**Searching carbon-doped crystals that contain nitrogen for a chosen change in volume per atom**

This part looks for a crystal among 13 carbon-doped crystals that contain nitrogen whose change in volume per atom is 1.249 %, with a tolerance of 0.050 %. Candidates are calculated one after the other with PBEsol, using GPAW.

Earlier calculations give the distance to the site's neighbours for every candidate, as shown in the following table.

```
candidate  crystal structure                                                             defect  mean distance to neighbours (Å)
HfN                rock salt                                          C-doped, cell of 32 atoms                             2.24
Si3N4                  I-43d                                          C-doped, cell of 28 atoms                             1.83
AlN                rock salt                                          C-doped, cell of 32 atoms                             2.03
Si2GeN4               P2_1/m                                          C-doped, cell of 28 atoms                             1.85
MoN                   P6_3mc                                          C-doped, cell of 32 atoms                             2.15
Al3NO3                  R-3m                                          C-doped, cell of 28 atoms                             1.97
Zr3Si3N8                  R3                                          C-doped, cell of 28 atoms                             2.12
TaNb2N3                  R32  C-doped, −1% biaxial strain in the (0001) plane, cell of 24 atoms                             2.20
Ge3N4                  Fd-3m                                          C-doped, cell of 28 atoms                             1.99
ZrN                rock salt                                          C-doped, cell of 32 atoms                             2.27
ScInN2                P4/mmm                                          C-doped, cell of 32 atoms                             2.28
Si3Ge3N8                  Pm                                          C-doped, cell of 28 atoms                             1.86
SiGe5N8                F-43m                                          C-doped, cell of 28 atoms                             1.98
```

Earlier results for carbon-doped crystals that contain nitrogen show that those with a larger distance to the site's neighbours mostly have a lower value of the change in volume per atom. This was used to guide the choice of candidates.

1. Starting with C-doped MoN, the change in volume per atom comes out as 0.212 %.
2. Since the result is below the target, a crystal with a smaller distance to the site's neighbours is chosen next. This is C-doped Si2GeN4, whose distance to the site's neighbours is 1.85 Å, and it gives 1.217 %.

This is within the tolerance of the target, so this crystal is the one that was looked for.